**Matching an elastic constant C33 within crystals that contain yttrium**

We search 9 crystals that contain yttrium for an elastic constant C33 of 359.3 GPa within 6.0 GPa, running r2SCAN+rVV10 in the unnamed code for one candidate after another. Earlier calculations give the following values of formation energy for the candidates.

```
candidate  structure  formation energy (eV/atom)
YScAl2O6          R3                     -3.5142
YGaInN3         P3m1                     -0.6836
YScInN3         P3m1                     -1.4076
YIn2N3         P-3m1                     -0.6947
YSc2AlO6          R3                     -3.6837
YSc2N3         P-3m1                     -2.1471
YGa2N3         P-3m1                     -0.7166
Y2ScAlO6       P-6m2                     -3.7388
YAlInN3         P3m1                     -0.9974
```

In earlier results for crystals that contain yttrium, the elastic constant C33 is mostly higher where the formation energy is higher. The search relies on this within these crystals.

The search begins with YScAl2O6, whose elastic constant C33 is 270.8 GPa. Too low. The next candidate, YScInN3, has a higher formation energy of -1.4076 eV/atom and gives 362.8 GPa. It is the crystal that was looked for, found after two runs.